Here's the question. At what pressure does the lattice parameter a of AlGaIn2AsP3 (Pmm2) reach 4.0508 Å, within 0.0030 Å? We answer it with PBE calculations in the unnamed code. Runs are possible at 0, 1, 2 and 3 GPa. That's the full list.

At 0 GPa, the result is 4.0892 Å. That's our starting point. Our value is too high. Because pressure usually shortens the lattice parameters, the next step is 1 GPa. It gives 4.0690 Å. A linear estimate from the last two runs says about 1.9 GPa. Closest available is 2 GPa. It gives 4.0502 Å. This one is within the tolerance. So we are finished. It took three runs.